For AlGaIn4As6 (Cm), the goal is a change in volume per atom of -3.739 %, with a tolerance of 0.300 %. The setting to vary is the pressure, and each run is an r2SCAN calculation in VASP 6.6.1. The available runs cover 1, 2, 3 and 4 GPa and nothing in between.

At 2 GPa, the first calculation yields -2.930 %. To see which way the value moves after a first result that is too high, we add a run at 4 GPa and obtain -5.452 %. Drawing a straight line through the last two points puts the target near 2.6 GPa. The closest setting we can use is 3 GPa, and it yields -4.226 %. Between 2 GPa and 3 GPa, neighbours among the available settings, the results bracket the target of -3.739 % without either landing inside the tolerance. 3 GPa comes closest, at -4.226 %. Linear interpolation places the target at about 2.6 GPa.

The following table collects each run described so far, from first to last.

```
pressure (GPa)  change in volume (%)
2                             -2.930
4                             -5.452
3                             -4.226
```